Selecting among crystals that contain lanthanum by band gap

Using r2SCAN in GPAW, we calculate the band gap of 11 crystals that contain lanthanum one by one until we find a value within 0.200 eV of 3.666 eV. The table below gives the known mean atomic mass of each candidate.

```
candidate,structure,mean atomic mass (u)
NaLaTi2O6,P4/mmm,35.36
Ba2LaRuO6,R-3,61.06
LaHfAlPbO6,F-43m,64.76
LaNi2As2,I4/mmm,81.23
LaN,rock salt,76.46
LaYNb2O8,P2,45.13
LaCl3,P6_3/m,61.31
LaBiO3,P-3m1,79.18
La2CeIr9,R3m,178.99
NaLaHf2O6,I-42m,61.49
LaPd3B,Pm-3m,93.80
```

Earlier results for crystals that contain lanthanum show that those with a higher mean atomic mass mostly have a smaller band gap. We use this to guide the choice of the next candidate.

Starting with NaLaHf2O6, we obtain 4.561 eV. To bring the value down toward the target, we try a higher mean atomic mass. LaNi2As2, at 81.23 u, gives 0.000 eV. A straight line through the last two results suggests a mean atomic mass near 65.36 u. LaHfAlPbO6, at 64.76 u, is the nearest remaining candidate and yields 3.680 eV. This crystal falls within the tolerance of the target, so the search ends with it.